Pressure required for a target lattice parameter c in Co2Sn3Pb (Fmm2)

Co2Sn3Pb (Fmm2): the pressure is sought at which the lattice parameter c equals 8.861 Å within 0.008 Å. Runs use PBEsol in the unnamed plane-wave code. Runs are available only at 0, 2, 4, 6 and 8 GPa.

The first run, at 0 GPa, gives 8.923 Å.

Current result: too high. Because pressure usually shortens the lattice parameters, the search moves to 4 GPa. Result: 8.835 Å.

From a straight line through the two latest results, the target is expected near 2.8 GPa. At 2 GPa, the nearest setting available, the result is 8.877 Å.

Settings 2 GPa and 4 GPa are neighbours, and the target 8.861 Å falls between their results. Both lie outside the tolerance, so no setting is accepted. 2 GPa comes closest, with 8.877 Å. By linear interpolation the target corresponds to roughly 2.8 GPa.